Search among films with (11-20) faces that contain phosphorus for a given electron affinity

Target: an electron affinity of 4.912 eV, within 0.040 eV, among 9 films with (11-20) faces that contain phosphorus. Candidates are run one by one with r2SCAN in VASP. Before these calculations, each structure was relaxed with PBEsol. The table lists the band gap of every candidate, taken from earlier calculations.

| candidate | crystal structure | film | band gap (eV) |
|---|---|---|---|
| Cd2PCl(11-20) | R3m | 8.6 Å | 1.34 |
| InBSbP(11-20) | P3m1 | 7.8 Å | 0.98 |
| AlInAsP(11-20) | R3m | 10.2 Å | 1.18 |
| In3As2P(11-20) | P3m1 | 8.5 Å | 1.35 |
| HgP2(11-20) | P6_3/mmc | 4.9 Å | 1.17 |
| Al3In2P5(11-20) | R3m | 6.0 Å | 0.82 |
| AlGa4P5(11-20) | R3m | 7.7 Å | 1.49 |
| B2PN(11-20) | R3m | 7.2 Å | 0.44 |
| GaInAsP(11-20) | P3m1 | 8.1 Å | 1.78 |

Earlier results show a pattern for films with (11-20) faces that contain phosphorus. Those with a larger band gap mostly have a smaller electron affinity, which guides the next pick.

Cd2PCl(11-20) is run first and yields 4.194 eV.

Too low. Next comes Al3In2P5(11-20), with a smaller band gap of 0.82 eV, giving 4.909 eV.

With this result the search is complete: this crystal meets 4.912 eV.